Density of LaIrSi3 (I4mm) as a function of biaxial strain in the (001) plane

The task is to find the biaxial strain in the (001) plane at which the density of LaIrSi3 (I4mm) reaches 7.703 g/cm³, within 0.020 g/cm³. r2SCAN+SOC calculations in the unnamed plane-wave code provide the answer. The setup permits calculations at -3, -2, -1 and 0 % and at no other settings.

The search begins at −3 %, which gives 7.922 g/cm³. The current result is too high, and stretching a crystal usually lowers its density. The search therefore tries −2 % next and obtains 7.814 g/cm³. The linear estimate from the last two runs puts the target near −1.0 %. We run the closest setting, −1 %, and get 7.711 g/cm³. The run at −1 % returns 7.711 g/cm³, which meets the target of 7.703 g/cm³. We stop after three runs.

The runs described above appear below in chronological order.

| strain (%) | density (g/cm³) |
|---|---|
| −3 | 7.922 |
| −2 | 7.814 |
| −1 | 7.711 |